We have been working through 12 crystals of three elements to find one with a maximum zone-centre phonon frequency without LO shift of 242 cm⁻¹, within 8 cm⁻¹, by calculating the maximum zone-centre phonon frequency without LO shift of each candidate in turn with PBE+D3(BJ) in GPAW. Earlier calculations have already given the bulk modulus for every candidate, and these values are collected in the following table.

| candidate | bulk modulus (GPa) |
|---|---|
| CaCdI4 (C2/m) | 15.6 |
| Al2SeS (P6_3mc) | 32.6 |
| ZnCdCl4 (C2/m) | 23.9 |
| W2TeS3 (Pmc2_1) | 59.1 |
| GaInSe2 (P6_3mc) | 29.1 |
| GaInS2 (R3m) | 32.5 |
| Sb2I3Cl3 (P31m) | 11.2 |
| ZrAsBr (P3m1) | 31.6 |
| Ga2TeSe (P-6m2) | 29.4 |
| Ti2SeS3 (P3m1) | 45.1 |
| CaCdBr4 (C2/m) | 17.4 |
| TaReS4 (Pm) | 62.8 |

Earlier results for crystals of three elements show that those with a higher bulk modulus mostly also have a higher maximum zone-centre phonon frequency without LO shift, and this was used to guide the choice of candidates. Our starting point was CaCdI4, for which the calculation gave 201 cm⁻¹. With the value below the target, we moved to ZnCdCl4, whose bulk modulus of 23.9 GPa is higher, and found 241 cm⁻¹. This is the crystal that was sought, so the search ended here after two runs.